**Choice of the pressure for a prescribed lattice parameter b of Co3RuSi8 (Cmmm)**

For Co3RuSi8 (Cmmm), the pressure required for a lattice parameter b of 10.9554 Å within 0.0080 Å is located by successive PET-OMat-S runs in UPET 0.3.1. Calculations are available only at the following settings: 0, 2.5, 5 and 10 GPa.

Starting at 0 GPa, the calculation returns 10.9911 Å. The result so far is too high. Given that pressure usually shortens the lattice parameters, 5 GPa is chosen next and yields 10.9215 Å. From a straight line through the last two runs, the target lies at about 2.6 GPa. The run at 2.5 GPa, the closest available setting, gives 10.9545 Å. With this result inside the tolerance, the search concludes after three runs.